The search covers 15 films with (110) faces, of which one with an electron affinity of 3.63 eV, to within 0.10 eV, is required. Each candidate is calculated individually with PBE in ABINIT 10.8.3.

Previous calculations supply the following values of the band gap for the candidates.

```
candidate       crystal structure                     film  band gap (eV)
Li5H2I3(110)                    –   11 Å, H at the surface          2.713
LiAgSi4N6(110)                  –   9 Å, Ag at the surface          1.906
PbS(110)                rock salt                    8.5 Å          1.404
CsRbPtCl6(110)              F-43m                    3.7 Å          2.270
SnS(110)                     Pnma                    5.7 Å          0.973
Al5Sb2As3(110)                  –  10 Å, Sb at the surface          0.294
Si(110)                      Ia-3          7.1 Å, H-capped          1.119
SrH2(110)                fluorite                   10.4 Å          1.460
GaP(110)              zinc blende                   11.7 Å          1.210
Al5As3P2(110)                   –   10 Å, P at the surface          0.833
KI(110)                 CsCl type                   15.4 Å          3.032
Ba2Te3(110)                I4_1md                    4.7 Å          1.221
SiGe(110)             zinc blende          9.9 Å, H-capped          1.119
InN(110)              zinc blende                    8.9 Å          0.434
Al2O3(110)                   C2/m                    8.6 Å          3.182
```

Among films with (110) faces, a larger band gap has in earlier results mostly gone together with a smaller electron affinity. The search draws on this tendency. PbS(110) is calculated first and gives 3.26 eV. The result lies below the target. A candidate with a smaller band gap is therefore selected, namely Si(110), at 1.119 eV, and its calculation yields 3.58 eV. With this value, the crystal meets the target of 3.63 eV and the search is complete after two runs.